# NaY2FeO6 (R-3): the strain along [0001] under uniaxial stress at which a target effective electron mass is reached

Sought is the strain along [0001] under uniaxial stress at which NaY2FeO6 (R-3) has an effective electron mass of 2.841 mₑ (within 0.004 mₑ). Calculations with mBJ in VASP are used for this. All structures had been relaxed beforehand, with r2SCAN. The runs are restricted to -1.5, 0, +1.5 and +3 %.

A first run at 0 % gives 2.790 mₑ. The result is too low, and the direction cannot be told from a single run. At -1.5 %, 2.764 mₑ is then found. Linear estimation from the last two runs points to about +2.9 %, so +3 % is used as the nearest setting. This yields 2.853 mₑ. As the target is bracketed by 0 % and +3 %, the run at +1.5 % is made next. It gives 2.835 mₑ. No available setting gives a result within the tolerance. The target of 2.841 mₑ lies between the results for the neighbouring settings +1.5 % and +3 %, but neither result is close enough. The closest is +1.5 %, with 2.835 mₑ. A straight line between the two results reaches 2.841 mₑ at about +2.0 %.